### Searching crystals of space group P3m1 that contain selenium for a wanted minimum optical phonon frequency

The question is which of 12 crystals of space group P3m1 that contain selenium has a minimum optical phonon frequency of 14 cm⁻¹, to within 1 cm⁻¹. To answer it, we calculate the minimum optical phonon frequency candidate by candidate, using LDA in CP2K 2026.2. Earlier calculations give us the bulk modulus of every candidate, listed here:

```json
[
  {"candidate": "Zn4TeSe3", "bulk modulus (GPa)": 66},
  {"candidate": "GaInTeSe", "bulk modulus (GPa)": 29},
  {"candidate": "Cd4TeSeS2", "bulk modulus (GPa)": 56},
  {"candidate": "Ga4Te2SeS", "bulk modulus (GPa)": 31},
  {"candidate": "Zn2TeSe", "bulk modulus (GPa)": 61},
  {"candidate": "Hg3SeS2", "bulk modulus (GPa)": 62},
  {"candidate": "In4Te2SeS", "bulk modulus (GPa)": 30},
  {"candidate": "ZnHgSe2", "bulk modulus (GPa)": 62},
  {"candidate": "Ge2Se3S", "bulk modulus (GPa)": 41},
  {"candidate": "Cd2Hg2SeS3", "bulk modulus (GPa)": 62},
  {"candidate": "Sn3SeS5", "bulk modulus (GPa)": 41},
  {"candidate": "GaIn3Se4", "bulk modulus (GPa)": 29}
]
```

For crystals of space group P3m1 that contain selenium, a higher bulk modulus mostly goes with a higher minimum optical phonon frequency, as earlier results show. That helps us decide which candidate to try.

First we calculate Zn4TeSe3 and get a minimum optical phonon frequency of 36 cm⁻¹.

We are above the target, which points to a lower bulk modulus. The next candidate is GaIn3Se4, with a bulk modulus of 29 GPa, and it gives 15 cm⁻¹.

We have found our crystal, so the search is finished.